Search over share of Ga replaced by Sc for a target formation energy of AlGa3O6 (R3)

This search looks for the share of Ga replaced by Sc that gives AlGa3O6 (R3) a formation energy of −3.0937 eV/atom, within 0.0600 eV/atom. All runs use SevenNet-0+D3(BJ) in SevenNet. The available settings are 0, 33.3, 66.7 and 100 %. No others can be run.

First setting 100 %. The value comes out as −3.4976 eV/atom.

An extreme setting was used for the first run. The value it gave was too low. The search can only move one way from there. 33.3 % came next. It gave −2.6463 eV/atom.

The last two points on a straight line give about 68 % for the target. The run goes to 66.7 %, the nearest option, and gives −3.0717 eV/atom.

This is within the tolerance. The search ends here.